Screening crystals of space group C2/m that contain molybdenum for a target formation energy

Among 12 crystals of space group C2/m that contain molybdenum, one with a formation energy of -0.120 eV/atom, within 0.020 eV/atom, is sought. Calculations use PBE in CP2K 2026.2, one candidate per run. Earlier calculations give the mean nearest-neighbour distance for each candidate:

| candidate | mean nearest-neighbour distance (Å) |
|---|---|
| TaMo3N2 | 2.12 |
| W3MoSi8 | 2.61 |
| TaMo5N6 | 2.17 |
| FeMoB8 | 1.81 |
| Ta2VMoC4 | 2.16 |
| W4Mo | 2.75 |
| ZrMo5N6 | 2.18 |
| Nb2Mo4N3 | 2.10 |
| NbW2Mo | 2.76 |
| W7Mo | 2.75 |
| Hf2V2WMo | 2.77 |
| W3Mo2Si10 | 2.61 |

For crystals of space group C2/m that contain molybdenum, earlier results link a larger mean nearest-neighbour distance to a higher formation energy in most cases. This trend guides which candidate comes next.

1. The first candidate is Ta2VMoC4, with a formation energy of -0.448 eV/atom.
2. The value is too low. W3MoSi8, whose mean nearest-neighbour distance is larger at 2.61 Å, gives -0.332 eV/atom.
3. Hf2V2WMo follows, chosen for its larger mean nearest-neighbour distance of 2.77 Å. Result: -0.131 eV/atom.

This is close enough to -0.120 eV/atom. The crystal sought has been found after three runs.